### The shear strain between [1-100] and [0001] at which Al2GaN3 (P6_3mc) reaches the wanted band gap

In this part we want to find the shear strain between [1-100] and [0001] at which the band gap of Al2GaN3 (P6_3mc) reaches 3.004 eV, within 0.006 eV. To answer this we ran calculations with PBE+D4 in VASP. The geometries were relaxed first, using PBE, and then kept fixed for these calculations. Only the settings 0, +1.8, +3.6 and +5.4 % were possible for the runs.

At 0 %, the result is 3.019 eV. The value from the first run, at the extreme setting, was too high. With only one direction left to go, we moved on to +1.8 %. This run gave 3.001 eV. This is close enough to 3.004 eV, and we are done after two runs. Interpolated from our runs, the setting for exactly 3.004 eV is about +1.50 %.